**On the strain along [111] under uniaxial stress required for a chosen minimum direct gap in BaSrTi2O6 (Fm-3m)**

The aim is to find the strain along [111] under uniaxial stress that brings the minimum direct gap of BaSrTi2O6 (Fm-3m) to 2.00 eV with a tolerance of 0.01 eV. Calculations are carried out at the SCAN level in VASP 6.6.1. Prior to these calculations, all structures were relaxed using PBEsol. The settings considered here are limited to -4.5, -3, -1.5 and 0 %.

An initial run at 0 % yields 2.18 eV.

The starting setting lay at the end of the available range and produced a value that was too high. Only settings on one side are thus admissible, and −3 %, tested next, gives 2.07 eV.

A straight line through the last two runs reaches the target at approximately −4.9 %. The nearest available setting, −4.5 %, gives 2.00 eV.

The target is reproduced within the tolerance, and the search terminates at this point.